At which share of Te replaced by S does ZnCd2Te3 (C2) have a lattice parameter c of 8.83 Å, within 0.05 Å? This is determined with PET-MAD-S 1.6+D3(BJ) calculations in UPET 0.3.1. Calculations can be set up at 0, 16.7, 50, 83.3 and 100 % and at no other settings.

Starting at 100 % gives 8.04 Å.

The opening run at the end of the available range fell short of the target. With one side excluded, 50 % is tried next. It gives 8.53 Å.

From a straight line through the last two points, the target lies near 19 %. At 16.7 %, the nearest setting, the result is 8.86 Å.

The target is met within the tolerance, which ends the search.